The aim is to set the biaxial strain in the (001) plane so that Al2GaInN4 (P-42m) reaches a volume per atom of 11.900 Å³, to within 0.009 Å³. Calculations with PBEsol in the unnamed plane-wave code are used for this. The available settings are -0.5, 0, +0.5 and +1 %. No others can be run.

A first calculation at +0.5 % gives 11.873 Å³.
So far the value is too low. Since stretching a crystal usually gives it more volume, the search moves to +1 %. The result is 11.918 Å³.
The search ends without a match. Results for the neighbouring settings +0.5 % and +1 % bracket 11.900 Å³, but neither is close enough. We keep +1 %, which gives 11.918 Å³. A straight line between them meets the target near +0.80 %.